Searching crystals that contain zirconium for a wanted density

The task: find, among 10 crystals that contain zirconium, one with a density of 8.7 g/cm³, to within 0.2 g/cm³. Each candidate is calculated separately with PET-OMat-S in UPET. Known in advance: the mean atomic mass of each candidate. Here it is:

| candidate | structure | mean atomic mass (u) |
|---|---|---|
| Zr3AlN | Pm-3m | 63 |
| Zr2NiPtGe2 | P-4m2 | 97 |
| DyZrHf2 | Pmm2 | 153 |
| Sr2ZrRuO6 | P4/mmm | 46 |
| ZrCrN2 | P-3m1 | 43 |
| Zr2TaVSi4 | Pmm2 | 66 |
| Zr2SiGeO8 | Cmm2 | 34 |
| ZrHfTaN3 | P3m1 | 82 |
| ZrHfO4 | C2/m | 56 |
| Zr2Al | I4/mcm | 70 |

Among crystals that contain zirconium, earlier results link mean atomic mass and density: those with a higher mean atomic mass mostly have a higher density. This helps us pick.

1. The search begins with Zr2Al, which gives 5.5 g/cm³.
2. The result is below the target. Next: a crystal with a higher mean atomic mass, namely Zr2NiPtGe2 (97 u). Result: 8.7 g/cm³.

So the search ends with this crystal, close enough to 8.7 g/cm³.